Goal: a lattice parameter c of 6.489 Å (tolerance 0.020 Å) for Ge (Cmcm), by adjusting the share of Ge replaced by Si. Method: PET-OMat-S in UPET. Only the settings 0, 25, 50, 87.5 and 100 % are open to me for calculations.

I began with a run at 0 %, which gave 6.690 Å. I started at the end of the available range and got a value that was too high. That leaves only the settings on one side, and I continued with 25 %, which gave 6.589 Å.

From a straight line through the last two runs I expected the target near 50 %. The run at 50 %, the nearest setting, gave 6.502 Å. The result lies within the tolerance of the target, so no further runs are needed.